Using r2SCAN+D3(BJ) in the unnamed plane-wave code, we search for the biaxial strain in the (001) plane that brings the density of SrCa2F6 (I4/mmm) to 3.77 g/cm³, accepting any result within 0.01 g/cm³. The setup allows runs at -2, -1, 0, +1 and +2 % only, and nothing in between.

Our first calculation was done at +2 %. It gives 3.57 g/cm³. Our current value was too low. Physics helps here: stretching a crystal usually lowers its density. That fixes the side of the next setting, 0 %, and the run there gave 3.67 g/cm³.

A linear estimate from the two most recent runs gives about -2.0 %. The nearest available setting is -2 %, which yields 3.77 g/cm³. That result falls inside the tolerance, and the search ends after three runs.

For reference, all of these runs are collected in the following table in the order they were carried out.

```
strain (%)  density (g/cm³)
2                      3.57
0                      3.67
-2                     3.77
```